This section finds the biaxial strain in the (001) plane that gives RbNb2O5 (Cmmm) a density of 5.869 g/cm³, within 0.010 g/cm³. All runs used r2SCAN as implemented in VASP. Only -2.25, -1.5, -0.75 and 0 % are available as settings for the runs.

A first calculation at 0 % yields 5.716 g/cm³. The current result is too low. Because stretching a crystal usually lowers its density, the search moved to −1.5 %, which gave 5.871 g/cm³. This lies within the tolerance, which ends the search after two runs.